Identifying a crystal with a specified bulk modulus among crystals that contain germanium

This section reports on a search among 13 crystals that contain germanium for one with a bulk modulus of 57.18 GPa, with a tolerance of 3.00 GPa. Each candidate is calculated in turn with GFN1-xTB in tblite.

The mean nearest-neighbour distance of each candidate is known from earlier calculations and is listed below.

| candidate | structure | mean nearest-neighbour distance (Å) |
|---|---|---|
| Si4Ge3Sn | P-43m | 2.481 |
| Si5Ge3SnC3 | Pm | 2.089 |
| SiGe | Pmc2_1 | 2.445 |
| Si2Ge5Sn5 | Cm | 2.508 |
| Ge7Pb | P3m1 | 2.526 |
| ZrSi4GeN8 | Pm | 1.775 |
| Ge11Sn | P3m1 | 2.511 |
| Si2Ge4SnPb | Cm | 2.500 |
| Ge7Sn5 | P3 | 2.539 |
| Si5Ge3 | P-43m | 2.437 |
| Si6Ge7Sn | R3 | 2.466 |
| Si3Ge2PbC6 | P31m | 1.958 |
| GeSn | P3m1 | 2.577 |

The choice among the candidates draws on earlier results for crystals that contain germanium, in which those with a larger mean nearest-neighbour distance mostly have a lower bulk modulus.

The search started from ZrSi4GeN8, for which the calculated bulk modulus is 126.25 GPa.

The last result is too high, so a crystal with a larger mean nearest-neighbour distance was taken next: Si5Ge3, with a mean nearest-neighbour distance of 2.437 Å. It gave 79.08 GPa.

Because the result is too high, a candidate with a larger mean nearest-neighbour distance followed, namely Ge7Sn5 with 2.539 Å. The calculated value is 65.25 GPa.

Since the value exceeds the target, the next candidate was chosen with a larger mean nearest-neighbour distance. This is GeSn, at 2.577 Å, and the result was 58.81 GPa.

As this agrees with the target of 57.18 GPa, the crystal in question is the one sought, found after four runs.